The target is a minimum direct gap of 0.310 eV for Hg2TeSe (R3m), with a tolerance of 0.040 eV, and the setting to be varied is the thickness of a film with (11-20) faces. The calculations are done with PBEsol in VASP. Only the settings 4.5, 6.7, 9 and 11.2 Å are available for the runs.

The initial run is made at 6.7 Å and gives 0.664 eV. The value lies above the target. Since one run alone does not indicate the direction to take, a second calculation is done at 11.2 Å, which gives 0.300 eV. The value now agrees with the target of 0.310 eV within the tolerance, and the search is complete after two runs.